The task is to find which of 16 crystals that contain copper has a formation energy of -0.6133 eV/atom, within 0.0700 eV/atom. The formation energy is calculated one candidate at a time with r2SCAN in VASP.

Earlier calculations give the mean nearest-neighbour distance for every candidate, listed here:

| candidate | structure | mean nearest-neighbour distance (Å) |
|---|---|---|
| CaCu2O2 | I4_1/amd | 1.9332 |
| AlCu3 | Pmmm | 2.5307 |
| CuRu3 | Pmm2 | 2.5817 |
| Cu3Pt2 | P-3m1 | 2.4747 |
| NiCu5Sn2 | Amm2 | 2.5774 |
| GaCuSiO4 | C2/m | 1.7639 |
| TiCu4GeSe3S3 | Cm | 2.2925 |
| In2NiCu2Ag3 | R3m | 2.6292 |
| MgCu2Ge | Heusler | 2.6290 |
| CdCu2GeSe2S2 | C2 | 2.3360 |
| Co2CuS4 | spinel | 2.2415 |
| InCu2Au2Sb | I4mm | 2.6970 |
| TaCu3Se3S | R3m | 2.3641 |
| Ba2Cu2CS | P-6m2 | 2.5247 |
| ZnCdCu2O4 | Pm | 1.9772 |
| CuAuPd2Sn2 | P-3m1 | 2.7154 |

Among crystals that contain copper, a larger mean nearest-neighbour distance has mostly gone with a higher formation energy in earlier results. I used that to guide the choice.

The first candidate is Cu3Pt2, and its formation energy comes out at 0.0858 eV/atom. This is more than the target, which points toward a smaller mean nearest-neighbour distance. TiCu4GeSe3S3, with 2.2925 Å, gives -0.5827 eV/atom. That is close enough to -0.6133 eV/atom, so the search stops with this crystal.